Suppose we need a crystal with a surface energy of 0.88 J/m², within 0.02 J/m², from a set of 12 films that contain zinc. Calculations with PBE in VASP are done for one candidate after another.

Earlier calculations give the mean nearest-neighbour distance for every candidate, as listed in the following table.

<table>
<tr><th>candidate</th><th>crystal structure</th><th>film</th><th>mean nearest-neighbour distance (Å)</th></tr>
<tr><td>Mg4ZnPd(100)</td><td>C2/m</td><td>20.1 Å</td><td>2.77</td></tr>
<tr><td>ZnCd3Te2Se2(010)</td><td>Cm</td><td>6.6 Å</td><td>2.61</td></tr>
<tr><td>ZnSiSb2(11-20)</td><td>P3m1</td><td>4.3 Å</td><td>2.54</td></tr>
<tr><td>Mg2ZnO3(010)</td><td>Immm</td><td>4.3 Å</td><td>2.12</td></tr>
<tr><td>ZnSb(010)</td><td>Pbca</td><td>11.7 Å</td><td>2.65</td></tr>
<tr><td>Zn4CdTeS4(010)</td><td>R3m</td><td>6.0 Å</td><td>2.36</td></tr>
<tr><td>ZnO(11-20)</td><td>wurtzite</td><td>9.9 Å</td><td>1.95</td></tr>
<tr><td>ZnGeP2(110)</td><td>I-42d</td><td>3.9 Å</td><td>2.27</td></tr>
<tr><td>Zn2CdO3(010)</td><td>Imm2</td><td>15.3 Å</td><td>2.01</td></tr>
<tr><td>InGaZnO4(11-20)</td><td>R3m</td><td>5.0 Å</td><td>1.96</td></tr>
<tr><td>MgZnO2(001)</td><td>I4_1/amd</td><td>6.5 Å</td><td>2.12</td></tr>
<tr><td>ZnCdO2(010)</td><td>Pmc2_1</td><td>6.1 Å</td><td>2.00</td></tr>
</table>

In earlier results for films that contain zinc, the mean nearest-neighbour distance and the surface energy mostly move in opposite directions, those with a larger mean nearest-neighbour distance having a lower surface energy. We follow this trend in choosing.

For Mg4ZnPd(100), the first candidate, the result is 0.74 J/m². The result is too low. Following the rule of thumb, we pick ZnSb(010), which has a smaller mean nearest-neighbour distance of 2.65 Å, and obtain 0.32 J/m². Contrary to the rule of thumb, ZnSb(010) takes us further from the target. The mean nearest-neighbour distance alone does not decide the outcome. Being below the target, this points to a smaller mean nearest-neighbour distance, so we try Zn2CdO3(010) at 2.01 Å. It yields 0.81 J/m². Since the result is too low, we move to ZnO(11-20), whose mean nearest-neighbour distance of 1.95 Å is smaller. Its result is 0.89 J/m². It matches the target of 0.88 J/m², and the search stops with this crystal.